Among 10 crystals of space group I-4, one with a band gap of 3.044 eV, within 0.100 eV, is sought. The band gap is obtained with WC in SIESTA 5.4.2, one candidate per run. Earlier calculations give the mean nearest-neighbour distance for every candidate, as shown in the following table.

| candidate | mean nearest-neighbour distance (Å) |
|---|---|
| Cd2GeSnAs4 | 2.538 |
| Hf2SiGeO8 | 1.798 |
| Cu2ZnSnS4 | 2.313 |
| Ga2HgSe4 | 2.486 |
| Ga2HgTe4 | 2.687 |
| Zr2TiSiO8 | 1.823 |
| Cd2GePbAs4 | 2.550 |
| BaLiAgGeSe4 | 2.579 |
| LiGePO4 | 1.722 |
| Ga2HgS4 | 2.347 |

The candidates are crystals of space group I-4. For such crystals of space group I-4, earlier results link a larger mean nearest-neighbour distance with a smaller band gap in most cases. The choice relies on this link.

Hf2SiGeO8 is calculated first and gives 4.293 eV. To bring the value down, Cu2ZnSnS4 is calculated next, with a larger mean nearest-neighbour distance of 2.313 Å. It yields 0.195 eV. The value falls short of the target, so the search moves to a smaller mean nearest-neighbour distance. Zr2TiSiO8, at 1.823 Å, gives 3.066 eV. The value falls inside the tolerance. This is the crystal the search was for.